Finding the right isotropic strain for a target volume per atom of MoSi2 (I4/mmm)

We want to find the isotropic strain at which MoSi2 (I4/mmm) has a volume per atom of 13.06 Å³, to within 0.04 Å³. The calculations use PBE in the unnamed code. Keep in mind that the runs are limited to -3, -2.5, -2, -1.5, -1, -0.5, 0, +0.5, +1.5, +2 and +3 %.

We start at -1.5 % and get 12.98 Å³.

We are too low at the moment. Recall that a stretched lattice has more volume per atom. Following that, we try -1 % next, which gives 13.18 Å³. There is no setting that meets the target. It lies between the results for -1.5 % and -1 %, and neither is close enough. We keep -1.5 % as the closest, with 12.98 Å³, and note that a linear interpolation gives about -1.30 % for 13.06 Å³.